Target: elastic constant C11 of 199.44 GPa (tolerance 4.00 GPa). Candidates: 8 crystals of space group P4/mmm. Method: optPBE-vdW, VASP 6.6.1, one candidate per run. Table: mean nearest-neighbour distance per candidate, from earlier calculations.

| candidate | mean nearest-neighbour distance (Å) |
|---|---|
| InNi2Au | 2.7308 |
| InCu2Au | 2.7912 |
| MnIn2 | 2.7793 |
| InAg2Au | 2.9599 |
| InAuPd2 | 2.8767 |
| SrAgO2 | 2.2747 |
| MnAl2 | 2.5122 |
| MnGa2 | 2.5194 |

Among crystals of space group P4/mmm, a larger mean nearest-neighbour distance has mostly gone with a lower elastic constant C11 in earlier results, and the search uses this. The first candidate is MnGa2. Its elastic constant C11 is 205.49 GPa. Since the value is above the target, MnIn2 is chosen for its larger mean nearest-neighbour distance (2.7793 Å). Result: 123.51 GPa. Since the value is below the target, InNi2Au is chosen for its smaller mean nearest-neighbour distance (2.7308 Å). Result: 201.04 GPa. With 201.04 GPa, InNi2Au meets the target of 199.44 GPa after three runs.